Tuning the volume per atom of Sr2ZrRuO6 (C2/m) by strain along [001] under uniaxial stress

Target: a volume per atom of 13.437 Å³ ± 0.004 Å³ for Sr2ZrRuO6 (C2/m). Parameter varied: strain along [001] under uniaxial stress. Method: SevenNet-0, SevenNet 0.13.0. The protocol allows calculations at -2.4, -1.6, -0.8 and 0 % and at no intermediate or further settings.

First setting: 0 %. Result: 13.467 Å³.

The current result is too high. It is known that stretching a crystal usually gives it more volume, so the search moves to -0.8 %, where the value is 13.439 Å³. The value is within the tolerance, which ends the search after two runs.